## Matching a prescribed maximum zone-centre phonon frequency without LO shift within a set of crystals that contain titanium

The question here is which of 10 crystals that contain titanium has a maximum zone-centre phonon frequency without LO shift of 1166 cm⁻¹, within 20 cm⁻¹. The maximum zone-centre phonon frequency without LO shift is calculated for one candidate at a time with r2SCAN+rVV10 in the unnamed plane-wave code. Listed in the following table is the mean nearest-neighbour distance of each candidate, as obtained in earlier calculations.

\begin{tabular}{lrr}
\hline
candidate & structure & mean nearest-neighbour distance (Å) \\
\hline
TiSiO4 & P6\_3mc & 1.65 \\
ZrTiPb2O6 & I4mm & 2.05 \\
TiSnSe2S2 & P3m1 & 2.55 \\
TiPtSi & Pnma & 2.46 \\
TiSnPb2O6 & P4mm & 2.05 \\
Ba2ZrTiO6 & P4mm & 2.14 \\
SrTiO3 & cubic perovskite & 2.11 \\
Mg2ZrTiO6 & P4/mmm & 2.10 \\
Ti2CS2 & I4/mmm & 2.23 \\
TiSnS4 & P-3m1 & 2.50 \\
\hline
\end{tabular}

Within crystals that contain titanium, earlier results show that the maximum zone-centre phonon frequency without LO shift is mostly lower where the mean nearest-neighbour distance is larger. This tendency guides the selection.

1. The first candidate is Mg2ZrTiO6, with a maximum zone-centre phonon frequency without LO shift of 917 cm⁻¹.
2. With the value too low, TiSiO4 follows, having a smaller mean nearest-neighbour distance of 1.65 Å. It gives 1154 cm⁻¹.

The tolerance is satisfied, which identifies this crystal as the one the search was looking for.